We look for the pressure that brings the density of ZrHfSe4 (P-4m2) to 7.17 g/cm³, within 0.01 g/cm³, using PBEsol calculations in VASP. Each candidate setting must come from this list: 0, 1, 2 and 3 GPa.

We start at 0 GPa and obtain 7.02 g/cm³. The current value is too low. It is known that pressure raises the density, so the search shifts to 1 GPa and finds 7.10 g/cm³. A linear estimate places the target around 1.9 GPa. We take the nearest setting, 2 GPa, and obtain 7.18 g/cm³. This result lies close enough to the target of 7.17 g/cm³, and the search ends after three runs.